To identify the biaxial strain in the (010) plane giving a density of 4.665 g/cm³ (tolerance 0.008 g/cm³) for Si3GeO8 (C2/m), we performed PBE calculations in VASP 6.6.1 at several settings. Runs are available at 0, +0.75, +1.5 and +2.25 % and at no other settings.

At +2.25 %, the calculated value is 4.514 g/cm³.
Because stretching a crystal usually lowers its density, a result that is too low points towards +1.5 %. The calculation at that setting gives 4.565 g/cm³.
The last two values, joined by a straight line, point to about +0.03 %. Since 0 % is the closest available setting, it was used next and gives 4.667 g/cm³.
As this falls within the tolerance, the search stops, having taken three runs in total.

A full record of the runs, in the order in which they were made, is given below.

```
strain (%)  density (g/cm³)
2.25                  4.514
1.5                   4.565
0                     4.667
```